Calculations with SIESTA at the PBEsol level are used to find the biaxial strain in the (0001) plane at which NiSb (NiAs type) has an in-plane stress of 3.83 GPa ± 0.40 GPa. The permitted settings are -2, -1, +1 and +2 %. No other values can be requested.

The search starts at +1 %, which gives 2.13 GPa.

The current value is too low. Since more stretching needs more tensile stress, the next setting is +2 %, which gives 3.88 GPa. This value meets the target within the tolerance, and the search is finished after two runs.